To find the share of P replaced by As at which the band gap of GaP (zinc blende) comes to 1.21 eV within 0.06 eV, we ran WC calculations in GPAW 26.7.0. Calculations could be set up at 0, 25, 50, 75 and 100 % and at no other settings.

The first run, at 50 %, gave 0.93 eV. The value fell short of the target. To find the direction, we added a run at 100 % and obtained 0.33 eV. From a linear estimate through the last two runs, the target lay at about 27 %. We ran the nearest available setting, 25 %, and got 1.18 eV. With that, the target was met and the search was closed.